The task is to find, among 11 crystals of space group I-4, a crystal with an elastic constant C33 of 154.6 GPa. The tolerance is 10.0 GPa. The calculations use MACE-MPA-0 in MACE 0.3.16, one candidate at a time.

For each candidate, earlier calculations provide the volume per atom. The table collects these values.

| candidate | volume per atom (Å³) |
|---|---|
| LuHf2TaO8 | 11.5 |
| Hf2SiGeO8 | 10.3 |
| LiCdPO4 | 13.8 |
| GaCuBSe4 | 21.0 |
| MgZnSi2Sb4 | 29.7 |
| HfSnS4 | 32.2 |
| LuScTa2O8 | 11.7 |
| LiAgB2Se4 | 18.8 |
| GaAuGeTe4 | 31.9 |
| NaCdAgSiS4 | 24.0 |
| GaCuBS4 | 17.8 |

Earlier results for crystals of space group I-4 show a pattern. Those with a larger volume per atom mostly have a lower elastic constant C33. This guides our choice among them.

The search begins with LiCdPO4, which gives 66.7 GPa. The value is too low. We therefore choose a crystal with a smaller volume per atom. That crystal is Hf2SiGeO8, with 10.3 Å³. It gives 312.1 GPa. A linear estimate from the last two results points to a volume per atom of about 12.5 Å³. The closest remaining candidate is LuScTa2O8, with 11.7 Å³. Its result is 211.5 GPa. The search ends here without a match. The results so far, together with the rule that guided the search, place the wanted volume per atom between 11.7 Å³ and 13.8 Å³. None of the untried candidates has a volume per atom in that range. The closest result was that of LuScTa2O8, at 211.5 GPa.